### Searching crystals that contain oxygen for a specified mean nearest-neighbour distance

This search looks for a crystal with a mean nearest-neighbour distance of 2.0140 Å, within 0.0100 Å, among 9 crystals that contain oxygen. Each candidate is calculated separately with r2SCAN as implemented in the unnamed plane-wave code. For each candidate, the mean atomic mass is known in advance. The values are as follows.

```
candidate              mean atomic mass (u)
LiGaO2 (Pna2_1)                        27.2
TiWO5 (I4mm)                           44.5
K2InBO4 (F-43m)                        33.5
ZnCdO2 (Cmmm)                          52.4
HfGe3O8 (Immm)                         43.7
Ba2BiSbO6 (R-3)                        70.1
CO2 (P2_1/c)                           14.7
BaSrCu6O8 (Immm)                       45.9
Sr2CoCu2S2O2 (I4/mmm)                  50.8
```

Earlier results show that for crystals that contain oxygen the mean nearest-neighbour distance is mostly larger when the mean atomic mass is higher. The choice of candidates follows this trend.

Sr2CoCu2S2O2 is calculated first. Its mean nearest-neighbour distance is 2.2921 Å. This is above the target, so a crystal with a lower mean atomic mass is taken next: K2InBO4, with a mean atomic mass of 33.5 u. It gives 1.9963 Å. As the result lies below the target, HfGe3O8 is chosen next for its higher mean atomic mass of 43.7 u. It yields 1.9043 Å. Contrary to expectation from the mean atomic mass, the result for HfGe3O8 is further from the target. The search proceeds with the remaining candidates. With the value too low, the next choice is BaSrCu6O8, whose mean atomic mass of 45.9 u is higher. The calculation gives 2.0207 Å. The result agrees with the target of 2.0140 Å within the tolerance, and this crystal is therefore the one that was sought.